**A step-by-step search among crystals of three elements for a target maximum zone-centre phonon frequency without LO shift**

In this example we search among 10 crystals of three elements. The goal is a maximum zone-centre phonon frequency without LO shift of 277 cm⁻¹, within 10 cm⁻¹. We run PET-OMat-S calculations in UPET 0.3.1, one candidate after another.

Earlier calculations give the mean nearest-neighbour distance of each candidate. The table below lists these values.

```
candidate         mean nearest-neighbour distance (Å)
Ti2CrN3 (P-3m1)                                  2.10
Hf4CoIr7 (C2/m)                                  2.67
CdAu2Sn (F-43m)                                  3.02
ZrCo2Si6 (P-3m1)                                 2.35
FeCoN (Pmn2_1)                                   1.88
PtIrSi2 (Pmc2_1)                                 2.42
RuMoSi (P-62m)                                   2.46
WMoN2 (P4/mmm)                                   2.18
Zn3BeTe4 (P3m1)                                  2.59
Mo2AsP (Pmc2_1)                                  2.49
```

The mean nearest-neighbour distance is a good guide here. For crystals of three elements, earlier results show that a larger mean nearest-neighbour distance mostly means a lower maximum zone-centre phonon frequency without LO shift. We choose candidates with this in mind. The search starts at PtIrSi2. There the maximum zone-centre phonon frequency without LO shift is 425 cm⁻¹. The result is above what we want. We turn to Zn3BeTe4, which has a larger mean nearest-neighbour distance of 2.59 Å. Its calculation gives 450 cm⁻¹. This step did not help. The result for Zn3BeTe4 went the wrong way. The mean nearest-neighbour distance is only a rough guide. So we keep searching. Since the result lies above the target, the next candidate should have a larger mean nearest-neighbour distance. The crystal CdAu2Sn, with 3.02 Å, gives 103 cm⁻¹. By a straight line through the last two points, the target lies near 2.80 Å in mean nearest-neighbour distance. Hf4CoIr7 (2.67 Å) is nearest and gives 279 cm⁻¹. This is the crystal we were looking for. The search stops here.